**Search for a target effective hole mass among crystals of space group I-42m**

This section searches 9 crystals of space group I-42m for one whose effective hole mass is 1.34 mₑ, within 0.04 mₑ. Each candidate is calculated separately with r2SCAN in VASP.

Values of minimum direct gap from earlier calculations are available for all candidates and are given below.

| candidate | minimum direct gap (eV) |
|---|---|
| GaCd2CuS4 | 1.0 |
| Zn4Te3Se | 1.7 |
| HfAl2PbO6 | 3.7 |
| ZrCdCu2Se4 | 1.1 |
| MgCu2GeSe4 | 0.5 |
| Al4As3P | 1.8 |
| Ga3InP4 | 1.8 |
| KLaZr2O6 | 4.2 |
| ZrHf2SnO8 | 4.5 |

In selecting candidates, use was made of the observation that crystals of space group I-42m with a larger minimum direct gap mostly have a larger effective hole mass, according to earlier results. Starting with ZrCdCu2Se4, the calculated value is 1.23 mₑ. To raise the result, a candidate with a larger minimum direct gap is selected: Zn4Te3Se (1.7 eV), giving 0.24 mₑ. Zn4Te3Se does not follow the rule of thumb, as its result lies further from the target. Factors other than the minimum direct gap thus contribute. The search proceeds. To raise the result, a candidate with a larger minimum direct gap is selected: ZrHf2SnO8 (4.5 eV), giving 1.57 mₑ. The straight line through the two latest results indicates a minimum direct gap of about 4.0 eV. Among those left, KLaZr2O6, at 4.2 eV, is nearest. It yields 1.35 mₑ. Its value lies within the tolerance, and it is thus the crystal sought.